### Searching among crystals with the cubic perovskite structure for a particular maximum zone-centre phonon frequency without LO shift

Using CHGNet 0.3.0 in the chgnet package, I searched 10 crystals with the cubic perovskite structure for a maximum zone-centre phonon frequency without LO shift of 450.2 cm⁻¹, within 20.0 cm⁻¹, one calculation at a time.

The table gives the mean atomic mass of each candidate, which I knew beforehand:

```
candidate  mean atomic mass (u)
PbZrO3                       69
SrHfO3                       63
CsGeI3                      117
CaSnO3                       41
SrSnO3                       51
MgSnO3                       38
MgCrO3                       25
KCdI3                       106
BaSnO3                       61
SrTiO3                       37
```

To pick the next candidate, I leaned on a pattern seen in earlier results for crystals with the cubic perovskite structure: where the mean atomic mass is higher, the maximum zone-centre phonon frequency without LO shift is mostly lower.

The search opens with SrSnO3, whose maximum zone-centre phonon frequency without LO shift turns out to be 594.7 cm⁻¹.

That is too high, so next comes a crystal with a higher mean atomic mass: SrHfO3, with 63 u. It gives 551.2 cm⁻¹.

The result is above the target, so I picked PbZrO3, whose mean atomic mass is higher at 69 u. It gives 440.4 cm⁻¹.

At 440.4 cm⁻¹, PbZrO3 hits the target. I needed three runs to get there.